So here's the problem: of 11 crystals of the WC type, which one has a volume per atom of 18.9 Å³, to within 0.6 Å³? We'll compute the volume per atom one candidate at a time, with PBEsol in GPAW 26.7.0. Here's the mean atomic mass of each candidate, known before we start.

```
candidate  mean atomic mass (u)
VMn                          53
TiV                          49
HfAl                        103
CuPt                        129
CoMo                         77
NbAl                         60
RhMo                         99
CdHg                        156
LuTe                        151
TiRu                         74
LaY                         114
```

So for crystals of the WC type, the earlier results suggest a rule: when the mean atomic mass is higher, the volume per atom is mostly larger too. We use that to pick candidates.

For the first run we take CoMo and get 12.8 Å³. The result is below the target, so we pick a crystal with a higher mean atomic mass, namely LaY at 114 u, and get 32.8 Å³. Using a straight line through the two latest results, we'd want a mean atomic mass of about 88 u. Among those left, RhMo is nearest at 99 u, and its result is 14.3 Å³. A straight line through the last two results puts the target at a mean atomic mass of about 103 u. Of the crystals left, HfAl comes nearest with 103 u, and it gives 19.1 Å³. This is close enough to the target of 18.9 Å³, so the search can stop with this crystal.